Calculations with PBEsol (VASP) are used to find the pressure that brings the lattice parameter a of ScAl2Ga2N5 (R3m) to 3.1876 Å, within 0.0030 Å. Calculations are available only at the following settings: 0, 2.5, 5 and 10 GPa.

The first run, at 10 GPa, gives 3.1345 Å.

The result so far is too low. Given that pressure usually shortens the lattice parameters, 5 GPa is chosen next and yields 3.1601 Å.

A straight line through the last two runs reaches the target at about -0.4 GPa. The nearest available setting, 0 GPa, gives 3.1886 Å.

This meets the target of 3.1876 Å within tolerance, and the search stops.